Among 15 crystals of space group I4mm, one with a formation energy of -0.3695 eV/atom, within 0.0900 eV/atom, was to be found. Candidates were calculated one at a time with PBE in VASP.

The mean nearest-neighbour distance of each candidate is known from earlier calculations and is listed below.

| candidate | mean nearest-neighbour distance (Å) |
|---|---|
| Hf4Ti3C3N4 | 2.17 |
| ScGaInSb3 | 2.90 |
| Zr2HfCN2 | 2.29 |
| EuAl3Ga | 2.71 |
| HfNb2CN2 | 2.20 |
| Pt4SiGe3 | 2.51 |
| Zn5Sn7 | 2.78 |
| La3ScCl4O4 | 2.51 |
| Ge5Te2SeS2 | 2.61 |
| Sc2AlIn2N5 | 2.16 |
| ZrNbCrN3 | 2.09 |
| AlCuPtRu2 | 2.58 |
| Ca3Zn3B2N6 | 1.78 |
| Sr2ScS3F | 2.45 |
| Ta3Nb4N7 | 2.19 |

Earlier results for crystals of space group I4mm show that those with a larger mean nearest-neighbour distance mostly have a higher formation energy, and this was used to guide the choice of candidates. A value of -0.2436 eV/atom was obtained for ScGaInSb3, the first candidate. The result exceeded the target, and Zn5Sn7, whose mean nearest-neighbour distance was 2.78 Å, was chosen for its smaller mean nearest-neighbour distance. It gave 0.1195 eV/atom. The rule of thumb did not hold for Zn5Sn7: its result lies further from the target. So more than the mean nearest-neighbour distance counts, and further candidates were calculated. To bring the result down, Ge5Te2SeS2 was taken next, as its mean nearest-neighbour distance of 2.61 Å is smaller. It gave -0.1131 eV/atom. From a straight line through the last two results, a mean nearest-neighbour distance of about 2.42 Å would be needed. Sr2ScS3F, with 2.45 Å, is the closest of those left and gave -2.2900 eV/atom. The last two results, joined by a straight line, reach the target at a mean nearest-neighbour distance of about 2.59 Å. The candidate nearest to this, AlCuPtRu2 (2.58 Å), gave -0.1175 eV/atom. To bring the result down, Pt4SiGe3 was taken next, as its mean nearest-neighbour distance of 2.51 Å is smaller. It gave -0.4288 eV/atom. The tolerance is met, so this is the crystal that was being looked for.